Adjusting biaxial strain in the (0001) plane to reach a target volume per atom in NiCl2 (R-3m)

The aim is to find the biaxial strain in the (0001) plane at which the volume per atom of NiCl2 (R-3m) reaches 19.036 Å³, within 0.040 Å³, using PBE+D3(BJ) calculations in GPAW. The available settings are -3, -2, -1 and 0 %, and runs at settings in between are not possible.

Starting at 0 %, the calculation gives 19.572 Å³. At present the value is too high. Physics tells us that stretching a crystal usually gives it more volume, so −1 % comes next. Its result is 19.311 Å³. A straight line through the last two runs reaches the target at about −2.1 %. The nearest available setting is −2 %, which gives 19.051 Å³. That is close enough to 19.036 Å³, and the search stops after three runs.